# Screening crystals that contain zinc for a prescribed bulk modulus

Calculations with Stillinger-Weber in LAMMPS are used to search 12 crystals that contain zinc for one with a bulk modulus of 45.1 GPa, within 1.0 GPa. Only one candidate is calculated at a time. Earlier calculations provide the volume per atom for every candidate, as given in the following table.

\begin{tabular}{lr}
\hline
candidate & volume per atom (Å³) \\
\hline
ZnCdHgS3 (P3m1) & 23.094 \\
Zn4CdTeS4 (R3m) & 22.631 \\
Zn4TeSeS2 (I-42m) & 22.829 \\
ZnHg3Te2S2 (P3m1) & 27.751 \\
Zn2CdHg2Te5 (Cm) & 31.506 \\
ZnCd4Te3Se2 (R3m) & 30.270 \\
ZnCdHgS3 (Cm) & 23.106 \\
Zn10TeSe8S (Cm) & 23.097 \\
ZnHg2Te3 (Cc) & 31.823 \\
Zn7HgSe2S6 (Cm) & 21.346 \\
CdZnS2 (P3m1) & 22.160 \\
Zn5Cd2SeS6 (R3m) & 21.500 \\
\hline
\end{tabular}

Earlier results for crystals that contain zinc show a tendency for a larger volume per atom to go with a lower bulk modulus, and this tendency guides the search. A first calculation is made for ZnCdHgS3 (P3m1), giving 77.0 GPa. This is too high, so a crystal with a larger volume per atom is taken next: Zn2CdHg2Te5, whose volume per atom is 31.506 Å³. It gives 46.8 GPa. As the result is too high, ZnHg2Te3 is taken next, its volume per atom of 31.823 Å³ being larger. The calculation gives 45.6 GPa. This crystal meets the target within the tolerance, and no further candidates are examined after three runs.